The task is to find the biaxial strain in the (001) plane at which ZrHfO4 (P-4m2) has a density of 8.586 g/cm³, to within 0.020 g/cm³. The calculations use PBEsol in VASP. Keep in mind that runs are possible only at -1.2, 0, +1.2 and +2.4 %.

We begin with +2.4 %, which gives 8.121 g/cm³. The value so far is too low. Since stretching a crystal usually lowers its density, the next run uses 0 %, which gives 8.440 g/cm³.

Fitting a straight line through the last two results gives about -1.1 %. The next run is at -1.2 %, as close as we can get, and it gives 8.599 g/cm³. That is within the tolerance, and the search ends here.